At which biaxial strain in the (0001) plane does the isotopically pure lattice thermal conductivity at 300 K of Al2O3 (R-3c) reach 44.30 W/(m K), within 1.00 W/(m K)? Calculations with PET-OMat-S+D3(BJ) in UPET 0.3.1 answer this. Calculations can be run at -2, -1, 0, +1 and +2 % only.

The first run, at 0 %, gives 34.44 W/(m K). This is too low, and one run does not show which way to go. A second run at +1 % gives 29.95 W/(m K). A straight line through the last two runs reaches the target at about −2.2 %. The nearest available setting, −2 %, gives 44.74 W/(m K). This is within the tolerance. The search is complete after three runs.